Tuning the mean nearest-neighbour distance of LuYAl2O6 (P-3m1) by biaxial strain in the (10-10) plane

This search concerned the biaxial strain in the (10-10) plane needed for LuYAl2O6 (P-3m1) to reach a mean nearest-neighbour distance of 1.932 Å, within 0.002 Å. The mean nearest-neighbour distance was calculated with r2SCAN, using VASP. Only the settings -2, -1, 0, +1 and +2 % were available for the runs.

Starting at 0 %, the first result was 1.927 Å. Because stretching a crystal usually moves its atoms apart, and the value obtained so far was too low, the appropriate next setting was +2 %. It gave 1.937 Å. Drawing a straight line through the last two results placed the target near +1.0 %. The closest setting available was +1 %, and it gave 1.932 Å. The search was therefore finished, having reached 1.932 Å within the tolerance.